This section identifies which of 12 crystals that contain magnesium has a band gap of 2.45 eV, within 0.20 eV. We calculated candidates one by one with vdW-DF-cx in SIESTA. Structural relaxation had been done with PBE before these calculations. The table gives the mean atomic mass, known beforehand for all candidates.

<table>
<tr><th>candidate</th><th>mean atomic mass (u)</th></tr>
<tr><td>RbNa3Mg4F12 (Im-3m)</td><td>24.0</td></tr>
<tr><td>Mg2Zn2Te3Se (R3m)</td><td>80.1</td></tr>
<tr><td>MgZn4CdO6 (Cm)</td><td>41.2</td></tr>
<tr><td>MgTe (P6_3mc)</td><td>76.0</td></tr>
<tr><td>MgTiO3 (R3m)</td><td>24.0</td></tr>
<tr><td>MgSiO3 (C2/c)</td><td>20.1</td></tr>
<tr><td>MgGeAsP (R3m)</td><td>50.7</td></tr>
<tr><td>MgAl4 (I4/mmm)</td><td>26.4</td></tr>
<tr><td>Mg2SiGeO6 (Cm)</td><td>24.5</td></tr>
<tr><td>Ba3Mg2ZnB3O9F3 (R3)</td><td>36.2</td></tr>
<tr><td>MgHfZn4 (Pmma)</td><td>77.4</td></tr>
<tr><td>Mg4ZnO5 (R-3m)</td><td>24.3</td></tr>
</table>

The choice of candidates followed a trend from earlier results for crystals that contain magnesium. In these, the band gap mostly falls as the mean atomic mass rises.

The first calculation, for Mg2Zn2Te3Se, gives 1.41 eV. The result falls short of the target. MgTe, with its lower mean atomic mass of 76.0 u, gives 2.55 eV. This crystal meets the target of 2.45 eV, and the search ends.